At what strain along [010] under uniaxial stress does the band gap of WO3 (P2_1/c) reach 1.462 eV, within 0.006 eV? We answer this with PBE calculations in SIESTA 5.4.2. Runs are limited to -4.5, -3, -1.5 and 0 %, and no intermediate settings are available.

Starting at −1.5 %, we obtain 1.480 eV. This is too high, and a single run does not show which way to go, so a second run is made at 0 %. It gives 1.462 eV. This lies within the tolerance, and the search is complete after two runs in total.